The task is to find, among 14 crystals of three elements, a crystal whose effective hole mass is 0.45 mₑ within 0.10 mₑ. Each candidate is computed in turn with r2SCAN in VASP 6.6.1. Before these calculations, all structures were relaxed with a different method, PBEsol.

For each candidate, the minimum direct gap from earlier calculations is listed here.

```
candidate	structure	minimum direct gap (eV)
HfGeO4	Pmn2_1	2.7
Sr4GeBr4	P-43m	0.4
AlInP2	R3m	2.2
Si3GeO8	R-3	3.6
AlCuCl4	P-42c	3.3
LiCoO2	R-3m	1.9
LuVO4	I4_1/amd	3.3
Al6As5P	P3m1	2.5
Al2GaSb3	I-4m2	1.1
In6AsP5	C222	1.0
GaInO3	R3c	2.5
YNbO4	P2_1/c	2.6
Zn3Te2Se	Imm2	1.7
Al4GaSb5	Cm	1.6
```

For crystals of three elements, a larger minimum direct gap mostly goes with a larger effective hole mass, as earlier results show. We use this to choose.

1. A first calculation on HfGeO4 returns 1.74 mₑ.
2. To bring the value down, LiCoO2 is calculated (minimum direct gap 1.9 eV, smaller): 3.88 mₑ.
3. Contrary to expectation, LiCoO2 takes us further from the target, a sign that minimum direct gap is not all that counts. We continue searching. To bring the result down, the search picks a crystal with a smaller minimum direct gap: Sr4GeBr4 (0.4 eV). It gives 0.50 mₑ.

So Sr4GeBr4 is the answer, with 0.50 mₑ, found after three runs.